### Screening crystals that contain tellurium for a target density

My aim is a crystal among 11 crystals that contain tellurium with a density of 4.900 g/cm³, give or take 0.100 g/cm³. I run PBE calculations in the unnamed code for one candidate after another.

The candidates are listed below with their known values of mean atomic mass.

| candidate | mean atomic mass (u) |
|---|---|
| LaCuTe2 (R-3m) | 114 |
| HfMoTe6 (Pm) | 130 |
| Cd6Te (P-31m) | 115 |
| HfW2Te2 (P4mm) | 160 |
| Sn2TeO3 (P4/mmm) | 69 |
| SiBi2Te5 (P3m1) | 136 |
| GaSbTe4 (P4/mmm) | 117 |
| AsTe2 (R-3m) | 110 |
| Bi2Te3 (Pm-3m) | 160 |
| TeS2 (CdI2 type) | 64 |
| ZnCdTeS4 (P3m1) | 62 |

Among crystals that contain tellurium, earlier results show that a higher mean atomic mass mostly goes with a higher density. I let this guide which candidate to try. The first calculation, for LaCuTe2, gives 6.490 g/cm³. Since the result is too high, I moved to Sn2TeO3, whose mean atomic mass is lower at 69 u. The result is 4.119 g/cm³. Since the result is too low, I moved to AsTe2, whose mean atomic mass is higher at 110 u. The result is 6.389 g/cm³. After three runs, I have not found the crystal I was looking for. From the results so far and the rule behind the search, it should have a mean atomic mass between 69 u and 110 u, but none of the candidates I have not yet tried falls in that range. The closest result was that of Sn2TeO3, at 4.119 g/cm³.